For LiMgAs (half-Heusler) I look for the share of As replaced by Bi that brings the mean nearest-neighbour distance to 2.895 Å within 0.010 Å. The runs are PBEsol+D3 calculations done in GPAW. For this question I am restricted to runs at 0, 25, 50, 75 and 100 %.

I start at 75 % and obtain 2.770 Å.

That is too low, and one run does not show which way to go, so I make a second run at 100 %. It gives 2.897 Å.

This meets the target of 2.895 Å within the tolerance, so no further run is needed.